At which biaxial strain in the (10-10) plane does the minimum direct gap of ScInN2 (R-3m) come to 1.99 eV, within 0.03 eV? We answer this with PBEsol calculations in VASP 6.6.1. Calculations are available only at 0, +1, +2 and +3 %.

We begin at 0 %, which gives 2.52 eV. At the extreme setting the first result was too high, which leaves settings on one side only. The next run, at +1 %, gave 2.36 eV. A straight line through the two most recent points meets the target near +3.3 %. The run at +3 %, the nearest possible setting, yields 2.00 eV. The target of 1.99 eV is thus met within the tolerance, and the search stops here.